Which of 10 films with (11-20) faces has an electron affinity of 3.18 eV, within 0.05 eV? Candidates are calculated one at a time with PBEsol+D3(BJ) in SIESTA. For the structures, a prior r2SCAN relaxation was used. Earlier calculations already give the band gap of every candidate, listed below.

```
candidate	crystal structure	film	band gap (eV)
InCdSbS(11-20)	R3m	4.4 Å	2.1
AlIn2P2N(11-20)	P3m1	7.7 Å	1.0
Ge(11-20)	P6_3/mmc	10.0 Å, H-capped	1.2
KIO3(11-20)	R3m	9.2 Å	3.0
In5Sb2AsP2(11-20)	R3m	8.7 Å	1.0
GaInS3(11-20)	R3c	12.7 Å	1.4
Al3GaP2N2(11-20)	P3m1	8.7 Å	1.0
MgSiO3(11-20)	R3c	7.3 Å	3.5
Cd4HgS5(11-20)	R3m	6.2 Å	1.7
ZnSiO3(11-20)	R3m	11.0 Å	2.8
```

Among films with (11-20) faces, a larger band gap has mostly gone with a smaller electron affinity in earlier results, so the choice is made with that in mind.

First candidate: Al3GaP2N2(11-20), with an electron affinity of 4.01 eV. With the value too high, InCdSbS(11-20) comes next for its larger band gap of 2.1 eV, and it gives 3.16 eV. This is the crystal we were looking for, so the search stops here.